**Worked example: tuning the mean nearest-neighbour distance of GaAl3N4 (P-43m) through the biaxial strain in the (001) plane**

The task in this exercise is to find the biaxial strain in the (001) plane that brings the mean nearest-neighbour distance of GaAl3N4 (P-43m) to 1.916 Å, to within 0.001 Å, using PBE as implemented in GPAW. Calculations are available only at the following settings: -3, -2, -1 and 0 %.

At 0 %, the first result is 1.922 Å. Recall that stretching a crystal usually moves its atoms apart. The value so far being too high, the next run takes -2 %, and the result is 1.910 Å.

Next, a straight line through the two latest points suggests about -1.0 %. The nearest available choice, -1 %, yields 1.916 Å. Since this result is within the tolerance of the target, no further run is needed.